**Pressure and the Fermi velocity of ZnAu (CsCl type)**

This section determines the pressure at which ZnAu (CsCl type) has a Fermi velocity of 14.691 ×10⁵ m/s, within 0.010 ×10⁵ m/s, using PBEsol in VASP 6.6.1. Calculations can only be run at 0, 5, 10 and 15 GPa.

The search begins at 10 GPa, which gives 14.662 ×10⁵ m/s.

Too low so far. A single run cannot show the direction, so the next run is at 0 GPa, which gives 14.536 ×10⁵ m/s.

The last step went the wrong way, so the next run is at 15 GPa, on the other side. It gives 14.719 ×10⁵ m/s.

No setting reaches the target. The results for the neighbouring settings 10 GPa and 15 GPa lie on either side of 14.691 ×10⁵ m/s, but neither is within the tolerance. Closest is 15 GPa, at 14.719 ×10⁵ m/s. A straight line between the two results crosses 14.691 ×10⁵ m/s at about 12.5 GPa.